**Finding the biaxial strain in the (001) plane that gives HfSiSn2O8 (Pmmm) a chosen effective hole mass**

At which biaxial strain in the (001) plane does the effective hole mass of HfSiSn2O8 (Pmmm) reach 2.167 mₑ within 0.005 mₑ? Determined by calculations with PBE in CP2K. Crystal structures relaxed with r2SCAN before these calculations. Calculations can be run at -2, -1, 0, +1 and +2 % and at no other settings.

First run at 0 % gives 2.184 mₑ. Too high, direction unknown from one run. Second run at −1 % gives 2.209 mₑ. The last two runs, joined by a straight line, put the target near +0.7 %. At +1 %, the closest setting available: 2.164 mₑ. That matches 2.167 mₑ within tolerance, and the search stops here, after three runs.